At what biaxial strain in the (0001) plane does the volume per atom of NiPtTe2 (R3m) reach 20.845 Å³, within 0.020 Å³? We answer this with PBEsol calculations in GPAW. Only -1.6, -0.8, 0, +0.8 and +1.6 % can be used as settings for the runs.

Starting at 0 %, we obtain 20.713 Å³. The current value is too low. As stretching a crystal usually gives it more volume, +1.6 % is the sensible next step, and it gives 20.958 Å³.

Drawing a straight line through the last two results suggests about +0.86 %. The nearest setting we can use is +0.8 %, giving 20.833 Å³. Close enough to 20.845 Å³, so the search is complete.